Using PET-MAD-S 1.6 in UPET, we calculated the elastic constant C33 of one candidate at a time, looking among 15 crystals of space group I-4m2 for a value of 335 GPa within 10 GPa. Each candidate's volume per atom had been calculated earlier. The values were as follows.

| candidate | volume per atom (Å³) |
|---|---|
| Mg5TeSe4 | 27.728 |
| Si3GeSn2 | 25.307 |
| TlAuTe2 | 30.930 |
| Ga2InAs3 | 24.639 |
| Al2GaAsN2 | 14.047 |
| InSi2SbO8 | 10.699 |
| Be2Cd3Se4S | 22.933 |
| Ge4C | 17.887 |
| AlGa4Sb5 | 29.038 |
| Al5As4P | 22.430 |
| AlGa2SbAs2 | 24.784 |
| AlGa4As5 | 22.845 |
| Mg3Te2Se | 31.113 |
| TiSi4C5 | 10.880 |
| AlGa4P5 | 20.286 |

The choice was guided by earlier results for crystals of space group I-4m2: among them, a larger volume per atom mostly came with a lower elastic constant C33. For the first candidate, Mg3Te2Se, the calculation gave 51 GPa. The value lay below the target, so the search moved to a smaller volume per atom. For Al2GaAsN2, with 14.047 Å³, the calculation gave 200 GPa. Since the value was below the target, the search moved to a smaller volume per atom with InSi2SbO8, at 10.699 Å³, which gave 473 GPa. Treating the last two results as lying on a straight line suggested a volume per atom of about 12.391 Å³, so TiSi4C5, with 10.880 Å³, was calculated next, yielding 341 GPa. The result was within the tolerance of the target, which identified this crystal as the one sought.